At what biaxial strain in the (10-10) plane does the electronic permittivity of ScTlS2 (P6_3/mmc) reach 8.07, within 0.01? Calculations with r2SCAN in the unnamed code answer this. Calculations can be done for -2, -1, 0, +1 and +2 % and for no other setting.

The first setting tried is -1 %. It yields 7.98.

That is too low. One run does not show which way to go, so we try 0 %. This gives 7.90.

A linear estimate from the last two points gives about -2.1 %. We run the closest available setting, -2 %, and get 8.07.

This meets the target, 8.07, within the tolerance. The search took three runs.